At which strain along [001] under uniaxial stress does the band gap of MgO (P4_2/mnm) come to 5.684 eV, within 0.004 eV? Calculations with G0W0@PBEsol in VASP 6.6.1 answer this. All calculations start from structures that had already been relaxed with PBEsol. Runs are available only at the following settings: -2, -1, 0 and +1 %.

The search starts at 0 %, which gives 5.656 eV. Since the result lies below the target and one run says nothing about the trend, a second run is made at -1 %. It yields 5.684 eV. This is close enough to 5.684 eV, so no further runs are needed.